We look for the share of Si replaced by Ge that brings the lattice parameter b of Si2N2O (Cmc2_1) to 5.5328 Å (tolerance 0.0100 Å), using LDA in the unnamed plane-wave code. Runs are possible only at 0, 25, 50, 75 and 100 %.

The first run, at 50 %, gives 5.6061 Å.

This exceeds the target, but one result cannot say which way to move. A second run at 100 % gives 5.7406 Å.

A linear estimate places the target at about 23 %. Since 25 % is the nearest available setting, the next run uses it and gives 5.5381 Å.

This meets the target of 5.5328 Å within the tolerance, and the search stops.